**Screening crystals that contain strontium for a target formation energy**

This study searches among 15 crystals that contain strontium for one with a formation energy of -2.70 eV/atom, to within 0.10 eV/atom, calculating candidates one by one with PBE in VASP 6.6.1.

The table below gives the mean nearest-neighbour distance of each candidate, taken from earlier calculations.

| candidate | mean nearest-neighbour distance (Å) |
|---|---|
| Sr2MnRePb4 (I-4m2) | 3.0420 |
| Sr2Pb2Bi3Cl3 (Cm) | 3.0520 |
| Sr2AsH (P4/mmm) | 2.7297 |
| Sr3CaPtO6 (R-3c) | 2.2325 |
| BaSrZrSnO6 (Pmmm) | 2.2543 |
| Sr2HfSnO6 (I4/m) | 2.1883 |
| SrZrGa4Pd4 (P4mm) | 2.6263 |
| SrIn2S4 (Cccm) | 2.5707 |
| SrMoO4 (I4_1/a) | 1.9252 |
| Ba3Sr3Sn2S2 (P-4m2) | 3.1379 |
| Sr2MnOsO6 (P4/mmm) | 2.1249 |
| Sr2PdO3 (Immm) | 2.1886 |
| SrMnSO (Pmmm) | 2.3146 |
| SrAuSi3 (I4mm) | 2.6882 |
| Sr2TiTaSe6 (P4/mmm) | 2.7088 |

Earlier results for crystals that contain strontium show that those with a larger mean nearest-neighbour distance mostly have a higher formation energy. This trend guides the choice of the next candidate.

The first candidate is SrMnSO, and its formation energy comes out as -1.47 eV/atom.

Since the last result is too high, SrMoO4 is chosen next for its smaller mean nearest-neighbour distance of 1.9252 Å. The calculation gives -2.61 eV/atom.

This is the crystal the search was looking for, so no further candidates need to be checked.